An ionisation energy of 5.90 eV, within 0.20 eV, is sought among 11 films with (001) faces. For this purpose, the candidates are calculated individually with SIESTA 5.4.2 at the optB88-vdW level.

For each candidate, the band gap has been obtained in earlier calculations. These values are collected in the table below.

```
candidate        crystal structure                     film  band gap (eV)
BaSrPdO3(001)                    –  13 Å, Ba at the surface            0.2
SrS(001)                         –   9 Å, Sr at the surface            2.5
TlHgSe(001)                      –   7 Å, Tl at the surface            0.7
ZrO2(001)                 I4_1/amd                   13.3 Å            3.0
Ba2SrS3(001)                     –   9 Å, Ba at the surface            2.1
RbBH4(001)                       –   10 Å, H at the surface            6.0
CsHgSe(001)                      –   7 Å, Cs at the surface            1.3
Rb3B3H8Cl4(001)                  –  10 Å, Cl at the surface            1.2
Rb3B3H8F4(001)                   –   10 Å, F at the surface            5.8
SrCaPdO3(001)                    –  13 Å, Ca at the surface            0.5
SrCa2S3(001)                     –   9 Å, Ca at the surface            2.6
```

In earlier results for films with (001) faces, the band gap and the ionisation energy mostly increase together. This relation, limited to films with (001) faces, served as a guide in the search.

For SrS(001), the first candidate, the ionisation energy is calculated to be 4.21 eV. This result is too low, so a crystal with a larger band gap is taken next: Rb3B3H8F4(001), with a band gap of 5.8 eV. It gives 6.53 eV. A crystal with a smaller band gap is required because the result lies above the target. ZrO2(001), with a band gap of 3.0 eV, is calculated next and gives 5.90 eV. This crystal is thus the one sought, and no further candidates were calculated. In total, three runs were made.